Problem: which of the 11 crystals of space group P-3m1 has an elastic constant C33 of 289.6 GPa, to within 20.0 GPa? The elastic constant C33 is calculated with SevenNet-l3i5+D3(BJ) in SevenNet 0.13.0, one candidate at a time.

We begin with the mean nearest-neighbour distance of each candidate, known from earlier calculations.

| candidate | mean nearest-neighbour distance (Å) |
|---|---|
| Hf2Se3S | 2.62 |
| YScF6 | 2.17 |
| Mg3Sb2 | 2.86 |
| AlGa2InO6 | 1.97 |
| Zr2GeO6 | 2.11 |
| Mg3Bi2 | 2.95 |
| AlGaCu2O4 | 1.89 |
| TiSnS4 | 2.50 |
| AlInCu2O4 | 1.90 |
| GdScF6 | 2.18 |
| Mg3As2 | 2.65 |

Earlier results for crystals of space group P-3m1 show that those with a larger mean nearest-neighbour distance mostly have a lower elastic constant C33. This guides the choice.

1. The first candidate is TiSnS4. Its elastic constant C33 comes out at 51.2 GPa.
2. Below target, so the next candidate has a smaller mean nearest-neighbour distance. This is AlGa2InO6, at 1.97 Å, giving 301.2 GPa.

This crystal therefore meets the requirement, which ends the search.